A search through sheets that contain antimony for a specific effective hole mass

The question is which of 16 sheets that contain antimony has an effective hole mass of 1.13 mₑ, within 0.05 mₑ. The effective hole mass is calculated with PBE+D3(BJ) in VASP 6.6.1, one candidate at a time.

Earlier calculations give the following minimum direct gaps for the candidates:

```
candidate              form  minimum direct gap (eV)
Bi4Sb2Te6Se3       2 layers                     0.50
Sb6Te6Se2S     single layer                     0.90
BiSb3Te6           3 layers                     0.30
Sb6Te8S            2 layers                     0.48
InSbSe3        single layer                     1.27
Bi2Sb4Te6Se3       2 layers                     0.50
SbI3           single layer                     2.33
SbAsI6             2 layers                     2.04
Bi2Sb2Te4SeS   single layer                     1.02
Bi3SbTe5Se         3 layers                     0.32
BiSb3Te2Se4        2 layers                     0.51
Bi2Sb2Te2Se3S      2 layers                     0.65
Sb2Se3             4 layers                     0.85
AgSbBr4            3 layers                     1.39
BiSbI6         single layer                     2.46
ScBi2SbTe6     single layer                     1.25
```

A rule of thumb from earlier work on sheets that contain antimony: where the minimum direct gap is larger, the effective hole mass is mostly larger. This guides the choice here.

The first candidate is Bi3SbTe5Se, and its effective hole mass comes out at 0.65 mₑ.

That is too low, so the next candidate should have a larger minimum direct gap: Bi2Sb2Te4SeS, with 1.02 eV. It gives 0.42 mₑ.

That goes against the rule of thumb: Bi2Sb2Te4SeS is further from the target, so the minimum direct gap alone doesn't decide it. To bring the value up, the next candidate needs a larger minimum direct gap. That is SbAsI6, with 2.04 eV, which gives 1.11 mₑ.

So this crystal is the one, found after three runs.